Aim: find the share of Mo replaced by Ti at which Mo (bcc) has a density of states near the Fermi level of 0.81 states/eV per atom, within 0.06 states/eV per atom, using AM05 in VASP. Runs are possible only at 0, 25, 50, 75 and 100 %.

First run at 50 %: 1.47 states/eV per atom. This is above the target. With a single run the direction is unclear, so 100 % is tried next: 2.19 states/eV per atom. From the last two runs, a straight line points to about 4 %. Running at the nearest setting, 0 %, gives 0.63 states/eV per atom. The target lies between the results at 0 % and 50 %, so the next run is at 25 %, between them: 0.79 states/eV per atom. The target, 0.81 states/eV per atom, is reached within tolerance, so the search ends here after four runs. Exactly 0.81 states/eV per atom would lie at about 25.7 %, interpolated between runs.

Below are all runs from this page, in the order they were made.

| share replaced (%) | DOS within 0.4 eV of the Fermi level (states/eV per atom) |
|---|---|
| 50 | 1.47 |
| 100 | 2.19 |
| 0 | 0.63 |
| 25 | 0.79 |